## Screening crystals that contain aluminium for a target net spin moment per atom

We screen 14 crystals that contain aluminium for a net spin moment per atom of 0.56 μB, within 0.04 μB, calculating one candidate after another with LAK in VASP. The underlying structures come from a prior relaxation with PBE. From earlier calculations, the candidates have the following densities of states near the Fermi level.

| candidate | structure | DOS within 0.2 eV of the Fermi level (states/eV per atom) |
|---|---|---|
| Al2CoCu | P4/mmm | 0.35 |
| Sm2TiAlO6 | R-3 | 0.86 |
| Y2AlRuO6 | Fm-3m | 0.27 |
| MnAl4CoNi4 | P4mm | 0.42 |
| TiAlCoIr | P4mm | 0.32 |
| Al2CuHgO4 | P-6m2 | 0.14 |
| Y2TiAlO6 | Fm-3m | 0.40 |
| Al2RuBiO6 | R3 | 0.40 |
| Al2CoPt | P4/mmm | 0.29 |
| Al2Co2Pt | I4/mmm | 0.41 |
| TiAl2Pt | Heusler | 0.39 |
| TiAl2Co2 | I4/mmm | 0.74 |
| Al2Fe3Mo3C2 | P-4m2 | 0.58 |
| Mn2AlBi | Pmn2_1 | 0.53 |

Earlier results for crystals that contain aluminium show that those with a higher density of states near the Fermi level mostly have a larger net spin moment per atom, which guides the choice.

The net spin moment per atom of Mn2AlBi, the first candidate, comes out as 1.79 μB. To lower the result, Al2CuHgO4 is chosen for its lower density of states near the Fermi level of 0.14 states/eV per atom. It gives 0.04 μB. By a straight line through the two latest results, the target lies near a density of states near the Fermi level of 0.26 states/eV per atom. Y2AlRuO6, at 0.27 states/eV per atom, is nearest and gives 0.10 μB. Too low, so we move to a higher density of states near the Fermi level: MnAl4CoNi4, with 0.42 states/eV per atom, gives 0.54 μB. With the target of 0.56 μB met within tolerance, this crystal ends the search. In total, four runs were made.